The task: find the strain along [100] under uniaxial stress at which TiTaC2 (Pmmn) has a density of 9.717 g/cm³, to within 0.007 g/cm³. Each run is a MACE-MPA-0 calculation in MACE. The choice is limited to 0, +0.8, +1.6 and +2.4 %, the only settings at which runs can be made.

The first run, at 0 %, gives 9.843 g/cm³. So far the result is too high. We know that stretching a crystal usually lowers its density, so we move to +1.6 % and get 9.757 g/cm³. A linear estimate from the last two runs points to about +2.34 %, so we run at +2.4 %, the closest setting, and get 9.713 g/cm³. That is close enough to the target of 9.717 g/cm³, and we are done after three runs.